### Screening crystals that contain indium for a target elastic constant C33

Question: which of 12 crystals that contain indium reaches an elastic constant C33 of 131.79 GPa, to within 4.00 GPa? Candidates are run one after another with SevenNet-l3i5 in SevenNet. From earlier calculations, the candidates have the following values of mean nearest-neighbour distance:

| candidate | mean nearest-neighbour distance (Å) |
|---|---|
| GaIn4As5 (R3m) | 2.6233 |
| Li4In2SnPb (R-3m) | 2.9527 |
| Sr5AlIn4 (P4/mmm) | 3.4942 |
| ScInO3 (P3m1) | 2.1370 |
| LaIn3B4O12 (R32) | 1.5533 |
| La2ScIn9 (P-3m1) | 3.2234 |
| InBSb2 (R3m) | 2.4933 |
| GaInAsN (R3m) | 2.1569 |
| AlGa3In2As6 (P3m1) | 2.5224 |
| In2AsN (P-4m2) | 2.3391 |
| GaIn2AsN4 (I-4) | 2.0417 |
| GaInBAs3 (P3m1) | 2.3260 |

In earlier results for crystals that contain indium, the ones with a larger mean nearest-neighbour distance have mostly had a lower elastic constant C33. We use this to pick the next candidate. A first calculation for LaIn3B4O12 gives an elastic constant C33 of 154.74 GPa. That is too high, so next comes a crystal with a larger mean nearest-neighbour distance: GaIn2AsN4, at 2.0417 Å. It gives 165.42 GPa. GaIn2AsN4 didn't behave as the rule of thumb suggests, and the result drifted from the target. Other factors besides the mean nearest-neighbour distance matter here, and we keep going. Since that is too high, we pick InBSb2, whose mean nearest-neighbour distance is larger at 2.4933 Å. Its result is 100.21 GPa. A straight line through the last two results puts the target at a mean nearest-neighbour distance of about 2.2746 Å. Of the crystals left, GaInBAs3 comes nearest (2.3260 Å) and gives 133.68 GPa. That matches the target of 131.79 GPa, so the search ends here.